We looked for the biaxial strain in the (001) plane that brings the mean nearest-neighbour distance of SiGe3Sn2 (Imm2) to 2.563 Å, with a tolerance of 0.001 Å, using PET-OMat-S in UPET 0.3.1. Our choice was restricted to the settings we could actually run, which were -1, -0.5, 0, +0.5 and +1 %.

We started at −1 % and got 2.546 Å. Our current value is too low. From physics we expect that stretching a crystal usually moves its atoms apart. Following that, we chose 0 %, and it gave 2.557 Å. Following a straight line through the two latest points, the target should be at roughly +0.55 %. At +0.5 %, the closest setting available, we get 2.563 Å. We stopped here, since this result is within the tolerance. In total the search took three runs.